Tuning the volume per atom of TiMo (Cmmm) by strain along [001] under uniaxial stress

For TiMo (Cmmm), the question was at which strain along [001] under uniaxial stress its volume per atom would equal 15.24 Å³, to within 0.01 Å³. Runs with LDA in SIESTA were made to answer it. Runs could be performed only at 0, +1, +2 and +3 %.

At 0 %, the first run gave 15.12 Å³. The result up to this point had been too low. As stretching a crystal usually gives it more volume, +1 % lay on the side that should correct this, and it gave 15.16 Å³. A linear estimate from the last two runs put the target at about +3.0 %, so the next run was made at the nearest available setting, +3 %. It gave 15.24 Å³. The result lay within the tolerance of the target, so the search for 15.24 Å³ was complete after three runs.